We want to find the strain along [001] under uniaxial stress that brings the uniaxial stress of MnAlNi2 (Heusler) to 0.377 GPa, within 0.060 GPa. The uniaxial stress is calculated with SevenNet-0, using SevenNet 0.13.0. Runs are possible at -3, -1.5, +1.5 and +3 % and at no other setting.

At -1.5 %, the first calculation gives -0.385 GPa.
So far the result is too low. It is known that more stretching needs more tensile stress, and this points to +3 % as the next setting. That run gives 0.387 GPa.
This is within the tolerance, so the search ends here after two runs.